# Searching among point defects in crystals that contain molybdenum for a crystal with a chosen change in volume per atom

Target for this search: a change in volume per atom of 0.7 %, within 0.1 %, among 15 point defects in crystals that contain molybdenum. Candidates are calculated in turn with PBE+D3(BJ) in GPAW.

From earlier calculations, distance to the site's neighbours is already known for each candidate:

```json
[
  {"candidate": "MoSeS", "crystal structure": "R3m", "defect": "25% Cl", "mean distance to neighbours (Å)": 2.4927},
  {"candidate": "Mo4Se3S5", "crystal structure": "Pm", "defect": "10% Cl", "mean distance to neighbours (Å)": 2.4952},
  {"candidate": "NbMoTe2Se2", "crystal structure": "P-6m2", "defect": "Bi-doped, cell of 24 atoms", "mean distance to neighbours (Å)": 3.0122},
  {"candidate": "WMoTeSe3", "crystal structure": "P3m1", "defect": "In-doped, cell of 24 atoms", "mean distance to neighbours (Å)": 2.6826},
  {"candidate": "NbW2MoS8", "crystal structure": "P-6m2", "defect": "As-doped, cell of 36 atoms", "mean distance to neighbours (Å)": 2.5518},
  {"candidate": "W3MoS8", "crystal structure": "P-6m2", "defect": "11.1% Ta", "mean distance to neighbours (Å)": 2.4376},
  {"candidate": "TaMoSe2S2", "crystal structure": "P-6m2", "defect": "Bi-doped, cell of 24 atoms", "mean distance to neighbours (Å)": 3.0187},
  {"candidate": "MoS2", "crystal structure": "P6_3/mmc", "defect": "Fe-doped, cell of 24 atoms", "mean distance to neighbours (Å)": 2.3283},
  {"candidate": "WMoSe4", "crystal structure": "P-6m2", "defect": "Al-doped, cell of 24 atoms", "mean distance to neighbours (Å)": 2.5289},
  {"candidate": "MoTeSe", "crystal structure": "P-6m2", "defect": "Br-doped, cell of 24 atoms", "mean distance to neighbours (Å)": 2.6417},
  {"candidate": "VMoS4", "crystal structure": "P-6m2", "defect": "As-doped, cell of 24 atoms", "mean distance to neighbours (Å)": 2.5430},
  {"candidate": "W3MoSe8", "crystal structure": "Pmm2", "defect": "12.5% Br", "mean distance to neighbours (Å)": 2.6504},
  {"candidate": "Mo3SeS5", "crystal structure": "Cm", "defect": "6.67% Cl", "mean distance to neighbours (Å)": 2.4905},
  {"candidate": "Mo2Se3S", "crystal structure": "P3m1", "defect": "P-doped, cell of 24 atoms", "mean distance to neighbours (Å)": 2.4168},
  {"candidate": "WMoS4", "crystal structure": "P-3m1", "defect": "4.17% Cl", "mean distance to neighbours (Å)": 2.5095}
]
```

Guiding the choice is a rule from earlier results for point defects in crystals that contain molybdenum: a larger distance to the site's neighbours mostly comes with a larger change in volume per atom.

The search begins with As-doped NbW2MoS8, which gives 0.0 %. Too low. Next is W3MoSe8 with 12.5% Br, whose distance to the site's neighbours of 2.6504 Å is larger, with a result of 1.2 %. Next, Br-doped MoTeSe is chosen, since its distance to the site's neighbours of 2.6417 Å lies nearest to the 2.6093 Å given by a straight line through the last two results. It gives 0.7 %. That matches 0.7 % closely enough, so the search stops after three runs.